# Isotropic strain needed for a chosen width of the top valence band in SiC (wurtzite)

The aim here is to find the isotropic strain at which SiC (wurtzite) has a width of the top valence band of 3.62 eV, to within 0.01 eV. The runs were done with PBE in the unnamed code. Bear in mind that we can only look at 0, +0.6, +1.2, +1.8, +2.4 and +3 %, since those are the settings for which runs can be done here.

At 0 %, the starting point, the result is 3.84 eV. The first run sat at one end of the available settings and its value came out too high. That leaves only the settings on one side, so the next run uses +0.6 %, which gives 3.79 eV. A straight-line estimate through the last two runs lands at about +2.64 %. Since +2.4 % is the nearest available setting, that was run next, giving 3.62 eV. This is within the tolerance of the target, so the search stops here after three runs.

The runs described in this entry are summarised below, in the order in which they were run.

```
strain (%)  top valence band width (eV)
0                                  3.84
0.6                                3.79
2.4                                3.62
```